Calculations with MEAM in LAMMPS were used to find the biaxial strain in the (100) plane at which Al4CoNi3 (Pmmm) attains a density of 5.91 g/cm³, within 0.01 g/cm³. Only the values -1, 0, +1 and +2 % can be sampled in the calculations.

The first run, at -1 %, gave 6.03 g/cm³. Because stretching a crystal usually lowers its density, a value that is too high indicates on which side the next setting should lie. Accordingly, 0 % was tried, with a result of 5.98 g/cm³. By a linear estimate, the target is reached at about +1.4 %. The run at the nearest setting, +1 %, yielded 5.94 g/cm³. A linear estimate from the last two runs places the target near +1.8 %. The run was made at +2 %, the closest setting available, and gave 5.91 g/cm³. The target of 5.91 g/cm³ was thus met within the tolerance, and no further runs were made.